Determination of the thickness of a film with (100) faces that gives LaZnPO (P4/nmm) a specified mean nearest-neighbour distance

The aim is to determine at which thickness of a film with (100) faces the mean nearest-neighbour distance of LaZnPO (P4/nmm) reaches 2.3287 Å, within 0.0020 Å. This is addressed with calculations at the HSE06 level in the unnamed plane-wave code. Calculations are available only at 6, 8, 10 and 12 Å.

A first calculation at 12 Å yields 2.3550 Å.

A value that is too high at the very edge of the range leaves only one direction open. Accordingly, 10 Å is tried next, with a result of 2.3493 Å.

The direction of the last step was correct, but its size was not sufficient. A run further on, at 6 Å, yields 2.3218 Å.

With the target enclosed by the runs at 6 Å and 10 Å, the next calculation is placed between them, at 8 Å. It yields 2.3288 Å.

This is within the tolerance of the target, and the search ends here.